The aim is to establish the thickness of a film with (110) faces for which the surface energy of TiN (rock salt) lies within 0.010 J/m² of 2.591 J/m². To this end, runs at several settings were made with PBE in Quantum ESPRESSO. It should be understood that results can be obtained solely at 4.5, 6, 7.5 and 9 Å.

The first run, at 4.5 Å, gives 2.797 J/m². A value that is too high at the extreme setting used first confines the search to one side. Accordingly, the next run is made at 6 Å and gives 2.697 J/m². The last step went in the right direction but not far enough. The next run, at 9 Å, gives 2.590 J/m². This value lies within the tolerance, so no further runs are needed.